### Which strain along [0001] under uniaxial stress sets the density of TiTa3NbC5 (R3m) to a given value

The aim is the strain along [0001] under uniaxial stress at which TiTa3NbC5 (R3m) has a density of 11.237 g/cm³ (tolerance 0.008 g/cm³). Runs were done with PET-OMat-S in UPET 0.3.1. There are no runs outside -3, -2, -1 and 0 %, so intermediate settings cannot be checked.

I began at 0 % and got 11.141 g/cm³.

The last value is too low, and stretching a crystal usually lowers its density. The next setting is therefore -1 %, with a result of 11.190 g/cm³.

The last two runs, joined by a straight line, reach the target at roughly -2.0 %. At -2 %, the nearest possible setting, the result is 11.240 g/cm³.

The target was 11.237 g/cm³, and this result is within the tolerance, which ends the search.